**Finding the share of Zn replaced by Cd that gives MgZn5O6 (C2) the wanted lattice parameter b**

To find out which share of Zn replaced by Cd brought the lattice parameter b of MgZn5O6 (C2) to 4.6988 Å (within 0.0200 Å), I did a series of calculations in CP2K with PBE. The set of settings open to calculation was 0, 20, 60, 80 and 100 %, and nothing else.

At 100 %, the first result was 5.0795 Å.

The result from the first run, made at an end setting, was too high. Because no setting existed past that end, the search could only continue in one direction, and 60 % gave 4.8395 Å.

A straight line through the last two runs reached the target at about 37 %. The nearest available setting was 20 %, which gave 4.7085 Å.

That was within the tolerance of the target, so the search stopped there.